The mean nearest-neighbour distance of NbFeSb (half-Heusler) depends on the share of Sb replaced by As, and PBEsol runs in VASP are used to find where it reaches 2.471 Å, within 0.006 Å. The set of permitted settings is limited to 0, 25, 50, 75 and 100 %.

Starting at 50 %, the run returns 2.488 Å. The result lies above the target. To find the direction, a second run at 100 % is needed, and it gives 2.439 Å. The linear estimate from the last two runs is about 67 %. The run at 75 %, the closest available setting, gives 2.456 Å. Between 50 % and 75 % the result passes the target of 2.471 Å, but both values stay outside the tolerance and no further setting is available. The best result is 2.456 Å, at 75 %. A straight line through the two results reaches the target at about 63 %.

All runs from the steps above are collected in the following table in chronological order.

```
share replaced (%)  mean nearest-neighbour distance (Å)
50                                                2.488
100                                               2.439
75                                                2.456
```